To find the crystal among 11 crystals that contain oxygen whose band gap is 2.10 eV, within 0.20 eV, the candidates were calculated one by one with CP2K 2026.2 at the PBEsol level. The formation energy of each candidate is already known from earlier calculations and is listed in the table below.

```json
[
  {"candidate": "LaIn2BiO6", "structure": "P-3m1", "formation energy (eV/atom)": -1.88},
  {"candidate": "Zr3HfO8", "structure": "C2/m", "formation energy (eV/atom)": -3.51},
  {"candidate": "BaNa2MgP2O8", "structure": "P-3m1", "formation energy (eV/atom)": -2.60},
  {"candidate": "ZrTi2Pb3O9", "structure": "Pmm2", "formation energy (eV/atom)": -2.45},
  {"candidate": "NaLaZrHfO6", "structure": "I-4", "formation energy (eV/atom)": -3.30},
  {"candidate": "BaSiO3", "structure": "P2_12_12_1", "formation energy (eV/atom)": -3.01},
  {"candidate": "SrTi2PbO6", "structure": "Fm-3m", "formation energy (eV/atom)": -2.84},
  {"candidate": "Na3Li2ReO6", "structure": "C2", "formation energy (eV/atom)": -1.90},
  {"candidate": "Lu2TaN3O", "structure": "Immm", "formation energy (eV/atom)": -1.84},
  {"candidate": "Zr3TiO8", "structure": "Amm2", "formation energy (eV/atom)": -3.36},
  {"candidate": "ZrCu2WO6", "structure": "R-3", "formation energy (eV/atom)": -1.97}
]
```

Previous results for crystals that contain oxygen reveal a tendency for a higher formation energy to accompany a smaller band gap, and the candidates were chosen with this in mind.

The first calculation was done for BaSiO3, and the result is 4.53 eV.

This is too high, so the next candidate should have a higher formation energy: Na3Li2ReO6, with a formation energy of -1.90 eV/atom, which gives 2.28 eV.

This value is sufficiently close to the target, so this crystal is the one the search was aiming for.